Searching crystals that contain carbon for a wanted mean nearest-neighbour distance

Here is how I searched 9 crystals that contain carbon for a mean nearest-neighbour distance of 1.42 Å, within 0.04 Å. The runs used PBEsol in GPAW, one candidate at a time. Each candidate's mean atomic mass was already available:

| candidate | mean atomic mass (u) |
|---|---|
| CuTeCN (P6_3mc) | 54 |
| Sr3Sc3In2C2 (P-4m2) | 65 |
| SiSn4C3 (P3m1) | 67 |
| TiGeC2 (P3m1) | 36 |
| TaSi5C6 (P3m1) | 33 |
| SiCO4 (C222_1) | 17 |
| Zr6C5 (C2/m) | 55 |
| Ti4MoAs4C (P3m1) | 60 |
| GePbC2 (P-4m2) | 76 |

I chose by mean atomic mass. In earlier results for crystals that contain carbon, crystals with a higher mean atomic mass mostly have a larger mean nearest-neighbour distance. First up was TiGeC2. The result was 2.00 Å. The value was too high, so the next candidate needed a lower mean atomic mass. SiCO4 has 17 u. Its result was 1.43 Å. This one fits, so I stopped here.